# Adjusting the strain along [110] under uniaxial stress until TiAl3 (Cu3Au type) has the required maximum zone-centre phonon frequency without LO shift

The question is which strain along [110] under uniaxial stress gives TiAl3 (Cu3Au type) a maximum zone-centre phonon frequency without LO shift of 358.6 cm⁻¹, to within 1.0 cm⁻¹. I answered it with PBEsol calculations in SIESTA. Runs are only available at -3, -2, -1 and 0 %.

The first run, at −1 %, gives 365.7 cm⁻¹.

Too high. With one point the direction is unclear, so a second run at 0 % gives 358.3 cm⁻¹.

Close enough to 358.6 cm⁻¹, so that ends the search after two runs.